Search over strain along [001] under uniaxial stress for a target density of WMoO6 (Imma)

Task: find the strain along [001] under uniaxial stress at which WMoO6 (Imma) has a density of 5.61 g/cm³ ± 0.01 g/cm³, using LDA in Quantum ESPRESSO 7.5. No setting other than 0, +1.2, +2.4 and +3.6 % can be run.

The run at +2.4 % comes first and returns 5.65 g/cm³. The value so far is too high. Since stretching a crystal usually lowers its density, the next setting is +3.6 %, which gives 5.61 g/cm³. That meets the target 5.61 g/cm³ within the tolerance. Search complete after two runs.